At which pressure does CO2 (Cmce) attain a lattice parameter b of 4.69 Å (tolerance 0.01 Å)? This is addressed with rVV10 calculations performed in the unnamed code. Calculations are available only at the following settings: 0, 0.5, 1 and 2 GPa.

The first run, at 0 GPa, gives 4.82 Å.

It is known that pressure usually shortens the lattice parameters. As the value so far is too high, the search moves to 1 GPa, which gives 4.69 Å.

The target of 4.69 Å is thus reached within tolerance after two runs.